# The pressure that gives BeTe (NiAs type) a chosen density

The target is a density of 6.52 g/cm³ for BeTe (NiAs type), within 0.06 g/cm³. The setting to vary is pressure. Each run uses r2SCAN in VASP. The settings at which a calculation may be performed are restricted to 0, 5, 10 and 20 GPa.

The first run is at 0 GPa. It gives 5.84 g/cm³.
So far the result was too low. It is known that pressure raises the density. That pointed to 10 GPa as the next setting. The run gave 6.55 g/cm³.
The target is met within the tolerance. That ends the search after two runs.